**Screening crystals that contain titanium for a target maximum zone-centre phonon frequency without LO shift**

Target: a maximum zone-centre phonon frequency without LO shift of 639.9 cm⁻¹ within 10.0 cm⁻¹, among 10 crystals that contain titanium. Each candidate is calculated in turn with PET-OMat-S in UPET 0.3.1.

Values of bulk modulus for the candidates, taken from earlier calculations:

| candidate | bulk modulus (GPa) |
|---|---|
| Ti2CoNiSi2 (P2_1/m) | 168.6 |
| Y3TiN4 (Cmmm) | 171.7 |
| ZrTi2WC4 (R-3m) | 261.3 |
| TiNbWC2 (R3m) | 231.4 |
| HfTi3Si4Ge4 (C2) | 121.3 |
| Zr2TiPdSi4 (Pm) | 136.1 |
| HfTi5Ga4 (P4/m) | 115.7 |
| TiCo6Si3Sn3 (P3m1) | 159.2 |
| Ti2Al9Ni2Cu2 (P3m1) | 103.6 |
| Ti3TaC4 (P-43m) | 167.4 |

For crystals that contain titanium, earlier results link a higher bulk modulus mostly to a higher maximum zone-centre phonon frequency without LO shift. The search uses this to choose candidates.

Starting with Ti3TaC4 gives 746.5 cm⁻¹. Too high. Next is HfTi3Si4Ge4, whose bulk modulus is lower at 121.3 GPa, giving 363.3 cm⁻¹. A linear estimate from the last two results places the target near a bulk modulus of 154.6 GPa. The closest remaining candidate is TiCo6Si3Sn3, at 159.2 GPa, giving 381.0 cm⁻¹. Search ended without a match after three runs. From the results and the search rule, the wanted crystal should have a bulk modulus between 159.2 GPa and 167.4 GPa, but no untried candidate falls in that range. Closest result: Ti3TaC4, at 746.5 cm⁻¹.